## Which share of Au replaced by Co gives Au (fcc) the right Debye temperature

So, for Au (fcc): which share of Au replaced by Co brings its Debye temperature to 299.25 K, to within 10.00 K? We'll work it out with EAM, using LAMMPS. We can only run it at 0, 50, 75 and 100 %, so those are the settings to pick from.

At 0 %, the result is 157.23 K. Too low on the first try, and that was at the end of the range, so there is nothing further in that direction. We go to 50 %, which comes out at 249.79 K. If you draw a straight line through the last two points, it reaches the target near 77 %. So we go to 75 %, the closest available, and get 299.38 K. This result meets the target within the tolerance, and with three runs made, we're finished.

Putting all of those runs in one place, in order, gives the following table.

```
share replaced (%)  elastic Debye temperature (K)
0                                          157.23
50                                         249.79
75                                         299.38
```